## Which of the crystals of space group R-3m had the wanted elastic constant C11

To find which of 15 crystals of space group R-3m reached an elastic constant C11 of 310.95 GPa, within 10.00 GPa, candidates were calculated singly with SevenNet-0+D3(BJ) in SevenNet 0.13.0.

The volume per atom of the candidates had been calculated before, and the values appear in the table below.

```
candidate   volume per atom (Å³)
Y4HfGe3O14                11.722
ScAl6InN8                  9.095
Y4HfSi3O14                10.900
BiSbTeSe2                 28.953
ScGa6InN8                 10.139
KNa4LiSb2                 28.578
TiSiO4                    20.443
Sc4AlN5                   10.537
CdI2                      35.619
Sb2S3                     23.619
Sb2Te3                    31.346
Cs2CdS2O6                 17.335
CsNaF2                    19.285
Cs2CdTe2O6                20.230
CdBr2                     29.230
```

This rule held for crystals of space group R-3m in earlier results: those with a larger volume per atom mostly had a lower elastic constant C11. It shaped the order of the search.

The search began with CdBr2, which gave 44.31 GPa.

The result fell short, so a crystal with a smaller volume per atom came next. Y4HfGe3O14, at 11.722 Å³, gave 312.61 GPa.

With that result, the search had found its crystal after two runs.